Which of 13 crystals of space group P3m1 has a Young's modulus of 200.23 GPa, within 6.00 GPa? The Young's modulus is calculated for one candidate at a time, with PET-OMAD-S in UPET.

The following table gives the mean nearest-neighbour distance of the candidates, as obtained in earlier calculations.

```
candidate,mean nearest-neighbour distance (Å)
Mg6Te2SeS3,2.520
MgTiAlInN4,2.003
Ga6Sb2AsP3,2.417
TiWSi2C4,1.925
CaAl2GaAs,2.608
AlAgS2,2.398
Mg3Sn3SeS5,2.711
Zn5CdTe6,2.646
Si5Ge4Sn3C4,2.162
InAuPdSb,2.740
TaSi7C8,1.904
Al6Sb2AsP3,2.432
InAgAu2,2.860
```

Since earlier results for crystals of space group P3m1 show that a larger mean nearest-neighbour distance mostly comes with a lower Young's modulus, the candidates are chosen with this in mind.

The search opens with InAuPdSb. Its Young's modulus is 69.11 GPa.

Too low. We move to a smaller mean nearest-neighbour distance and take MgTiAlInN4, whose mean nearest-neighbour distance is 2.003 Å. The result is 177.50 GPa.

Since the value lies below the target, TaSi7C8 follows, with its smaller mean nearest-neighbour distance of 1.904 Å. It yields 312.75 GPa.

According to a straight line through the last two points, the target lies at a mean nearest-neighbour distance of about 1.986 Å. The remaining candidate closest to this is TiWSi2C4 (1.925 Å), giving 202.47 GPa.

The result falls within the tolerance, and the search among the crystals stops here after four runs.